The task is to find out at which biaxial strain in the (010) plane the band gap of Ba2ScNbO6 (Pmm2) equals 1.41 eV, within 0.02 eV, using calculations with PBEsol in VASP 6.6.1. The available settings are -1.2, 0, +1.2 and +2.4 %, and runs can only be done at these values.

We start at 0 % and get 1.13 eV. That is too low, and one run alone does not tell us which way to go, so we make a second run at +1.2 %. It gives 1.28 eV. If we draw a straight line through the last two results, it hits the target at about +2.2 %. We run the nearest available setting, +2.4 %, and get 1.41 eV. This falls within the tolerance, so the search is finished.